Search across 14 films that contain nickel. Target density of states near the Fermi level: 0.380 states/eV per atom ± 0.040 states/eV per atom. Each candidate is run with PBEsol in Quantum ESPRESSO. For each candidate, mean nearest-neighbour distance is already known from earlier calculations:

| candidate | crystal structure | film | mean nearest-neighbour distance (Å) |
|---|---|---|---|
| Fe2CoNi2(110) | I4mm | 5.2 Å | 2.43 |
| NiSe(11-20) | R3m | 14.8 Å | 2.33 |
| NiMo3(111) | Cu3Au type | 6.6 Å | 2.64 |
| NiPtSi2(110) | P4mm | 9.2 Å | 2.34 |
| NiIrSi2(110) | Pmm2 | 4.5 Å | 2.33 |
| NiPdSi2(001) | P2_1/m | 17.5 Å | 2.31 |
| Fe2Co3Ni3(111) | – | 8 Å, Co at the surface | 2.43 |
| Co2Ni(110) | I4/mmm | 8.6 Å | 2.40 |
| FeNiPt2(110) | – | 8 Å, Ni at the surface | 2.53 |
| Fe3Ni2(10-11) | R-3m | 9.9 Å | 2.36 |
| VCo2NiSi2(010) | P2_1/m | 7.1 Å | 2.26 |
| FeNi2Ru(001) | – | 9 Å, Ru at the surface | 2.48 |
| NiGe(11-20) | R-3m | 8.4 Å | 2.39 |
| Ni2SiGe(010) | Pmc2_1 | 16.9 Å | 2.28 |

Earlier results on films that contain nickel show a trend: where mean nearest-neighbour distance is larger, density of states near the Fermi level is mostly higher. Candidates are chosen with this in mind. Starting point NiSe(11-20), result 0.502 states/eV per atom. Result too high. Next candidate NiPdSi2(001), mean nearest-neighbour distance 2.31 Å, smaller than before. Result 0.368 states/eV per atom. Target met. This crystal ends the search after two runs.